### Target density of states near the Fermi level among crystals with the Heusler structure

Which of 11 crystals with the Heusler structure has a density of states near the Fermi level of 0.324 states/eV per atom, within 0.030 states/eV per atom? Candidates are calculated one at a time with PBEsol in GPAW.

The volume per atom of every candidate is known from earlier calculations and is listed below.

| candidate | volume per atom (Å³) |
|---|---|
| LiAg2Sb | 18.3 |
| AlRu2W | 14.0 |
| LiAg2As | 16.3 |
| LiAg2P | 15.1 |
| GaFe2Co | 11.5 |
| LuNi2Sn | 15.7 |
| YInCu2 | 17.5 |
| ScPd2Sn | 17.1 |
| LiAg2Bi | 19.7 |
| NiAu2Sn | 16.6 |
| TaMn2Al | 13.1 |

Earlier results for crystals with the Heusler structure indicate that those with a larger volume per atom mostly have a lower density of states near the Fermi level, and the search uses this.

The first candidate is AlRu2W, with a density of states near the Fermi level of 0.978 states/eV per atom. Next, with a larger volume per atom: LiAg2Sb (18.3 Å³), giving 0.120 states/eV per atom. Next, with a smaller volume per atom: ScPd2Sn (17.1 Å³), giving 0.480 states/eV per atom. The linear estimate from the last two results is a volume per atom of about 17.6 Å³. The closest candidate left is YInCu2, at 17.5 Å³, which gives 0.333 states/eV per atom. With this crystal the target 0.324 states/eV per atom is met, and the search ends after four runs.